The maximum zone-centre phonon frequency without LO shift across crystals of space group I-42d: finding a match to a target

We have 10 crystals of space group I-42d and want one with a maximum zone-centre phonon frequency without LO shift of 814.91 cm⁻¹, give or take 20.00 cm⁻¹. The maximum zone-centre phonon frequency without LO shift is obtained from PBEsol calculations in Quantum ESPRESSO, for one candidate after another. The following table collects the mean nearest-neighbour distance of the candidates, as found in earlier calculations.

```
candidate  mean nearest-neighbour distance (Å)
Be2TeSe                                 2.2839
MgTiN2                                  1.9628
ZnCN2                                   1.4146
BeGeN2                                  1.7917
BSi2Sb                                  2.1761
CuGeP2                                  2.2566
ZnBeS2                                  2.1563
B2SeC                                   1.7666
InAlN2                                  1.9651
LiAlTe2                                 2.6512
```

Earlier results for crystals of space group I-42d show that those with a larger mean nearest-neighbour distance mostly have a lower maximum zone-centre phonon frequency without LO shift. This guides the choice of the next candidate. Our first choice is ZnCN2. Its maximum zone-centre phonon frequency without LO shift is 2128.25 cm⁻¹. The value exceeds the target, so we turn to a crystal with a larger mean nearest-neighbour distance. For CuGeP2, at 2.2566 Å, the result is 359.14 cm⁻¹. The linear estimate from the last two results places the target near a mean nearest-neighbour distance of 2.0397 Å. The closest remaining candidate is InAlN2, at 1.9651 Å, which yields 695.00 cm⁻¹. A linear estimate based on the last two results suggests a mean nearest-neighbour distance of about 1.8610 Å. We therefore calculate BeGeN2, whose mean nearest-neighbour distance of 1.7917 Å is the nearest remaining, and find 761.73 cm⁻¹. Fitting a straight line to the last two results gives a mean nearest-neighbour distance of about 1.6535 Å for the target. The best match left is B2SeC, with 1.7666 Å, and it gives 983.89 cm⁻¹. The search ends without a match. On the results so far and the rule guiding the search, the crystal sought should have a mean nearest-neighbour distance between 1.7666 Å and 1.7917 Å, yet none of the untried candidates falls in that range. The closest result was that of BeGeN2, at 761.73 cm⁻¹.